At which biaxial strain in the (010) plane does the volume per atom of Si2GeSnC2 (Imm2) reach 14.781 Å³, to within 0.020 Å³? Calculations with PBEsol in GPAW 26.7.0 answer the question. The available runs cover -0.75, 0, +0.75 and +1.5 % and nothing in between.

Starting from −0.75 %, the calculation gives 14.635 Å³. It is known that stretching a crystal usually gives it more volume. With the current value too low, the search moves to 0 % and obtains 14.773 Å³. With the target reached within the tolerance, no further runs are needed. In total the search took two runs.